# A search among crystals that contain bismuth for a wanted band gap

The task is to find, among 11 crystals that contain bismuth, one whose band gap equals 4.74 eV within 0.10 eV. Calculations with DD-r2SCANH in VASP are done one candidate at a time. The geometries were not relaxed with the same method. They had been relaxed with r2SCAN in advance.

The table gives the mean atomic mass of each candidate. These values are known in advance.

```
candidate   structure  mean atomic mass (u)
LaSc3Bi2O9         Cm                  55.7
LaYSc3BiO9         Cm                  47.7
Bi4TeSO4         Cmmm                 106.0
Ca4Bi2O        I4/mmm                  84.9
Bi2TeO6          Cmce                  71.3
SrBiAsO6         P312                  51.9
LaBiO3          P-3m1                  79.2
NaBeBi       P6_3/mmc                  80.3
Ca4BiAsO         Cmcm                  65.7
YBiO3           P-3m1                  69.2
LaAl2BiO6      P4/mmm                  49.8
```

Among crystals that contain bismuth, a higher mean atomic mass mostly goes with a smaller band gap. We use this to guide the search.

1. The starting candidate is SrBiAsO6. The value obtained is 4.32 eV.
2. The value is too low. A lower mean atomic mass is called for, so LaYSc3BiO9 comes next (47.7 u). The result is 4.88 eV.
3. A straight line through the two latest results suggests a mean atomic mass of about 48.8 u. Since LaAl2BiO6 lies nearest, at 49.8 u, it is calculated next. The value is 4.74 eV.

This is the crystal we were looking for.